This part concerns C (diamond). Using PBEsol calculations in GPAW, I search for the biaxial strain in the (001) plane at which its basal-plane lattice thermal conductivity at 300 K is 2342 W/(m K), give or take 80 W/(m K). Runs are possible only at -2, -1, +1 and +2 %, so the answer has to come from these settings.

At -1 % I get 2549 W/(m K). The value is too high so far. With only one point the direction is unknown, so next I calculated at -2 % and got 2742 W/(m K). On a linear estimate through the last two runs, the target lies at about +0.1 %. I used +1 %, the nearest available, and obtained 2170 W/(m K). The search stops here without success. Between the neighbouring settings -1 % and +1 %, the result passes the target of 2342 W/(m K), but neither of them comes within the tolerance. Of the two, +1 % is closer, giving 2170 W/(m K). Linear interpolation between their results puts the target at about +0.1 %.